Using VASP with PBE, runs for Sr3Ti2SnO9 (P4/mmm) at different values of biaxial strain in the (001) plane are made until the band gap comes within 0.009 eV of 1.764 eV. Only 0, +1.5, +3 and +4.5 % are available as settings for the runs.

Starting point 0 % yields 1.829 eV. With the starting run at the edge of the range and its value too high, all remaining candidates lie on one side. Result for +1.5 %: 1.760 eV. Close enough to 1.764 eV. Done after two runs.